We looked for the pressure at which Al2Co (P-3m1) has a minimum optical phonon frequency of 187.46 cm⁻¹, to within 0.70 cm⁻¹, using PBEsol in VASP 6.6.1. Only the settings 0, 2, 4 and 8 GPa were available for the runs.

At 0 GPa, the first calculation gave 173.80 cm⁻¹.

After the first run at the end of the range gave too low a value, the only settings left were on one side of it. We ran 2 GPa next. The result was 177.55 cm⁻¹.

Following a straight line through the last two points, the target should be reached near 7.3 GPa. We used 8 GPa, the nearest available setting, and obtained 187.78 cm⁻¹.

The value was within the tolerance, so we stopped after three runs.